### Control of Debye temperature in BP (zinc blende) by share of B replaced by Ga

We determine the share of B replaced by Ga at which the Debye temperature of BP (zinc blende) reaches 732.5 K to within 30.0 K, using PET-OMAD-S calculations in UPET. The settings considered here are limited to 0, 25, 50, 75 and 100 %.

The search begins at 100 %, where the value is 399.9 K. With the extreme setting yielding an insufficient value in the first run, the remaining candidates all lie on a single side. The subsequent calculation at 75 % returns 460.1 K. The last step moved in the right direction but not far enough, so the next run is at 50 %, further along. It gives 569.4 K. The direction of the last step was correct but its size too small. Continuing to 25 % gives 725.6 K. The target is reproduced within the tolerance, and the search terminates at this point.